Which share of S replaced by Se gives GeS (R3m) the volume per atom we want?

Using rev-vdW-DF2 in CP2K, we search for the share of S replaced by Se at which the volume per atom of GeS (R3m) equals 22.7 Å³ within 0.1 Å³. You can only run the calculation at the following settings: 0, 25, 50, 75 and 100 %.

The first run, at 25 %, gives 22.0 Å³.

That is too low. One run does not show which way to go, so the second run is at 75 %. It gives 23.3 Å³.

The linear estimate from the last two runs is about 52 %. Of the available settings, 50 % is nearest. It gives 22.7 Å³.

That is close enough to the target of 22.7 Å³, and we stop after three runs.